Identifying a crystal with the target ionisation energy among films with (110) faces that contain oxygen

To find an ionisation energy of 4.578 eV within 0.100 eV among 14 films with (110) faces that contain oxygen, candidates are calculated one at a time with PBEsol in Quantum ESPRESSO.

Earlier calculations give the following values of mean nearest-neighbour distance for the candidates.

```
candidate	crystal structure	film	mean nearest-neighbour distance (Å)
MgV2O6(110)	C2/m	13.0 Å	1.73
SrO(110)	rock salt	7.2 Å	2.36
Zn2GeO4(110)	I-42d	7.6 Å	1.81
HfSiO4(110)	I4_1/amd	4.6 Å	1.73
ScTaO4(110)	I4_1md	7.1 Å	1.92
AlPO4(110)	C222_1	5.1 Å	1.58
VCrO4(110)	Cmcm	9.2 Å	1.73
NaAgO(110)	half-Heusler	3.9 Å	2.10
ZrTiO4(110)	C2/m	7.3 Å	1.89
ZrO2(110)	I4_1/amd	8.5 Å	1.98
Ge2N2O(110)	Cmc2_1	9.8 Å	1.78
SiO2(110)	rutile	14.8 Å	1.74
MgZnO2(110)	P4/mmm	10.6 Å	2.11
TaCrO4(110)	I4_1md	4.7 Å	1.87
```

Earlier results for films with (110) faces that contain oxygen show that those with a larger mean nearest-neighbour distance mostly have a lower ionisation energy, which guides the choice.

1. The search begins with ZrTiO4(110), with an ionisation energy of 7.404 eV.
2. Being too high, the result calls for a larger mean nearest-neighbour distance. MgZnO2(110), with 2.11 Å, gives 4.565 eV.

This result is within tolerance of the target, so this is the crystal sought.